This search targets a mean nearest-neighbour distance of 2.034 Å (within 0.001 Å) for Al2PN (P3m1), varying the pressure. All runs use PET-OMAD-S in UPET 0.3.1. Runs can be performed at 0, 1.5, 3, 4.5 and 6 GPa, but not at any intermediate setting.

At 0 GPa, the first result is 2.041 Å. Given that pressure usually brings the atoms closer together, we step from a result that is too high to 3 GPa. There we find 2.028 Å. A linear estimate from the last two results points to about 1.6 GPa, so we run at 1.5 GPa and obtain 2.034 Å. That result meets the target of 2.034 Å within the tolerance, and we stop after three runs.